The aim was to identify the biaxial strain in the (0001) plane at which Ti2AlN (P6_3/mmc) has a density of 4.518 g/cm³, within 0.010 g/cm³. To this end, PET-MAD-S 1.6 calculations were carried out with UPET 0.3.1. No runs are possible at settings other than -3, -2, -1 and 0 %.

The search was started at 0 %, where 4.315 g/cm³ was found. The value obtained so far was too low. Since stretching a crystal usually lowers its density, the search moved to -1 %, which gave 4.380 g/cm³. A linear estimate based on the last two results places the target near -3.1 %. The closest available setting is -3 %, at which 4.511 g/cm³ was obtained. The deviation from the target of 4.518 g/cm³ is smaller than the tolerance, and the search was stopped at this point.